Using the unnamed code with PBE+D3(BJ), we search for the biaxial strain in the (0001) plane at which the mean nearest-neighbour distance of Ga3InSe4 (P3m1) comes to 2.521 Å within 0.002 Å. We can run calculations at -2, -1, 0, +1 and +2 %, and at no other settings.

The first run, at -1 %, gives 2.505 Å. It is well established that stretching a crystal usually moves its atoms apart. With the current value too low, the sensible next choice is +1 %, and it yields 2.521 Å. The result falls within the tolerance, which completes the search in two runs.